Runs with PBEsol in VASP are used to find the thickness of a film with (110) faces at which HgS (zinc blende) reaches a minimum direct gap of 0.682 eV. A deviation of up to 0.050 eV is accepted. Runs are possible only at 4.2, 8.3, 12.5 and 16.6 Å.

A run at 4.2 Å comes first. It gives 1.212 eV.

The first run at an extreme setting gave a value that was too high. This leaves settings on one side only. We therefore try 8.3 Å. The result is 0.705 eV. The tolerance is met, so the search ends. It took two runs in total.